Finding the strain along [0001] under uniaxial stress that gives Ba3BPO7 (P6_3mc) a chosen transverse strain

The question is which strain along [0001] under uniaxial stress brings the transverse strain of Ba3BPO7 (P6_3mc) to 0.17 %, within 0.03 %. Runs with PET-OMAD-S in UPET are used to find it. The calculations are available only at the following settings: -1.5, -0.75, +0.75 and +1.5 %.

A first calculation is made at -1.5 %. It yields 0.35 %.

It is known that a crystal that is stretched in one direction usually shrinks across it. With the current value too high, this fixes the side on which the next setting lies. The run at -0.75 % gave 0.18 %. The result meets the target of 0.17 % within the tolerance. No further run is needed, and the search ends after two runs.